### Screening crystals that contain chlorine for a target band gap

Here we search for a band gap of 5.074 eV, within 0.200 eV, among 8 crystals that contain chlorine. Candidates are calculated one at a time with PW91 in Quantum ESPRESSO 7.5. The following table gives the known mean atomic mass for each candidate.

```
candidate      structure  mean atomic mass (u)
CsSr2AsCl2         P-6m2                 75.66
CaCl2           fluorite                 36.99
K2WCl6             Fm-3m                 52.75
KCl            rock salt                 37.27
AgCl           rock salt                 71.66
Cs2WCl6            Fm-3m                 73.60
CaBrCl      half-Heusler                 51.81
Rb2WCl6            Fm-3m                 63.05
```

Among crystals that contain chlorine, earlier results show the band gap mostly falling as the mean atomic mass rises: a higher mean atomic mass usually means a smaller band gap. This guides the search. First we calculate Cs2WCl6 and obtain 0.000 eV. We need a higher result, which points to a lower mean atomic mass. KCl, with 37.27 u, gives 5.118 eV. This is within the tolerance, so this crystal is the one we were looking for.